The pressure is adjusted until the mean nearest-neighbour distance of Ca3WO6 (R-3) lies within 0.003 Å of 2.050 Å. Each run uses SevenNet-l3i5 as implemented in SevenNet. Runs could be carried out at 0, 4, 8 and 16 GPa and at no other setting.

A first calculation is made at 8 GPa. It yields 2.036 Å.

The last result was too low. The correction follows from the fact that pressure usually brings the atoms closer together. The next run was made at 4 GPa. This gave 2.050 Å. The result meets the target of 2.050 Å within the tolerance. No further run is needed, and the search ends after two runs.